The aim here is to find the biaxial strain in the (001) plane at which the density of Cu3Ag3Sn2 (Pmm2) comes to 9.140 g/cm³, within 0.007 g/cm³. Each step is a PET-OMat-S calculation run in UPET 0.3.1. Calculations are available only at -3, -2, -1 and 0 %, so the answer has to be one of these settings.

The search opens with a run at -3 %, which gives 9.210 g/cm³. The value so far is too high. Since stretching a crystal usually lowers its density, the next setting to try is -2 %, which gives 9.180 g/cm³.

A linear estimate based on the last two results gives about -0.7 %. The closest setting available is -1 %, and there the result is 9.159 g/cm³. From a straight line through the two latest points, the target should lie at roughly -0.1 %. A run at 0 %, the nearest setting to this, yields 9.123 g/cm³. No available setting meets the tolerance. The neighbouring settings -1 % and 0 % bracket 9.140 g/cm³, yet both miss it. 0 % comes closest, with 9.123 g/cm³, and linear interpolation puts the target at roughly -0.5 %.